Searching crystals that contain phosphorus for a given density

Target: density equal to 9.02 g/cm³ within 0.20 g/cm³, among 11 crystals that contain phosphorus. Method PBE, code CP2K 2026.2, one candidate per run.

Candidates with their known mean atomic mass:

```
candidate,structure,mean atomic mass (u)
CdP2,Pna2_1,58.12
GaTlAsP,R3m,95.00
Ga3AsP2,C222,57.67
AlGaB2P4,P-42m,30.28
Si2SnPbAs2P2,Cm,74.23
WP,zinc blende,107.41
AlGaPN,Pmm2,35.42
ScCo6AsP3,P-6m2,51.49
B6SbP2N3,P31m,24.22
Cu3AsP,Pmm2,59.31
Al7As2P3N2,Imm2,32.83
```

Among crystals that contain phosphorus, a higher mean atomic mass has mostly gone with a higher density in earlier results, so the search uses that.

The calculated density of Cu3AsP, the first candidate, is 5.92 g/cm³. Too low. Moving to a higher mean atomic mass, I ran WP (mean atomic mass 107.41 u) and got 8.97 g/cm³. That is close enough to 9.02 g/cm³ to be within the tolerance, so this crystal is the one sought.